We look for the biaxial strain in the (11-20) plane that gives CdHgAsI (R3m) a density of 5.89 g/cm³, within 0.01 g/cm³. Each run is a PBE calculation in VASP. You can run the calculation at 0, +0.75, +1.5 and +2.25 %, but at no other setting.

First we calculate at 0 %. This gives 6.05 g/cm³. So far the result is too high. We use a known fact here: stretching a crystal usually lowers its density. This points to +1.5 %, which gives 5.95 g/cm³. From the last two runs, a straight line points to about +2.40 %. We use +2.25 %, the nearest available setting. The result is 5.89 g/cm³. This is close enough to 5.89 g/cm³. We stop after three runs.